I looked for a maximum atomic spin moment of 2.38 μB, within 0.10 μB, among 14 films that contain iron. Each candidate was calculated in turn, using LDA in CP2K 2026.2. Before these runs, the structures were relaxed with a different method, PBE. The table lists the density of states near the Fermi level of every candidate. These values come from earlier calculations.

| candidate | crystal structure | film | DOS within 0.2 eV of the Fermi level (states/eV per atom) |
|---|---|---|---|
| Fe2NiCu(110) | P4/mmm | 3.6 Å | 1.0 |
| FeNi(100) | C2/m | 8.2 Å | 1.1 |
| V3Al2Fe5(110) | – | 10 Å, Al at the surface | 0.8 |
| Fe3Si(110) | Fm-3m | 4.0 Å | 1.1 |
| MnFeB8(110) | P2/m | 7.5 Å | 0.3 |
| Fe2SiGe(100) | P2_1 | 4.6 Å | 0.7 |
| Fe2Ni(001) | I4/mmm | 5.6 Å | 1.1 |
| FeB(001) | Pnma | 4.0 Å | 0.4 |
| Fe2TeSe(11-20) | P-6m2 | 4.0 Å | 1.6 |
| FeGe(10-10) | P6/mmm | 5.7 Å | 0.7 |
| Mn2FeSn(100) | Ama2 | 8.6 Å | 1.0 |
| Fe4Ag(111) | – | 8 Å, Ag at the surface | 0.7 |
| FeCu4(10-11) | R-3m | 6.6 Å | 0.5 |
| AlFe(110) | CsCl type | 4.1 Å | 0.9 |

Earlier results help here. For films that contain iron, those with a higher density of states near the Fermi level mostly show a larger maximum atomic spin moment. So the density of states near the Fermi level guides the search.

First up was MnFeB8(110). The result was 0.53 μB. The value was too low, so the next candidate needed a higher density of states near the Fermi level. AlFe(110) has 0.9 states/eV per atom. Its result was 2.43 μB. This one fits, so I stopped here.